A target shear modulus among crystals that contain aluminium

The task is to find, among 8 crystals that contain aluminium, a crystal with a shear modulus of 14.77 GPa, to within 2.00 GPa, calculating one candidate at a time with PET-OMat-S in UPET 0.3.1. The earlier calculations give us the volume per atom of every candidate, as the table shows:

| candidate | structure | volume per atom (Å³) |
|---|---|---|
| Al5Sb3As2 | R3m | 27.5 |
| Al3In3P2N4 | Cm | 15.9 |
| AlTlSeS | P4/mmm | 23.4 |
| Na2Al2SiGe | P4mm | 21.3 |
| Al9CdCoMo | P-6m2 | 16.7 |
| Al2Ga5InAs8 | Pm | 24.4 |
| ZnAl3C3 | R3m | 11.9 |
| Sc6AlInN8 | P2/m | 11.3 |

For crystals that contain aluminium, earlier results show that the volume per atom and the shear modulus mostly move in opposite directions, with a larger volume per atom going along with a lower shear modulus, and that guides the search.

We start with ZnAl3C3, and its shear modulus comes out as 72.87 GPa. The value lies above the target. A crystal with a larger volume per atom should help, so AlTlSeS (23.4 Å³) is next, giving 15.37 GPa. This is the one we wanted, and the search ends after two runs.